**Finding the strain along [0001] under uniaxial stress that gives ZnPbSeS (P3m1) the wanted mean nearest-neighbour distance**

At which strain along [0001] under uniaxial stress does the mean nearest-neighbour distance of ZnPbSeS (P3m1) reach 2.5917 Å, within 0.0020 Å? I ran rev-vdW-DF2 calculations in VASP to find out. The runs are limited to the following settings: -3, -1.5, 0, +1.5 and +3 %.

Starting point 0 %, result 2.6102 Å. Above target. To see which way to go, the next run is at +1.5 %, with 2.5994 Å. A linear estimate gives about +2.6 %. The closest available setting is +3 %, with 2.5909 Å. That meets the target of 2.5917 Å within the tolerance. The search is finished.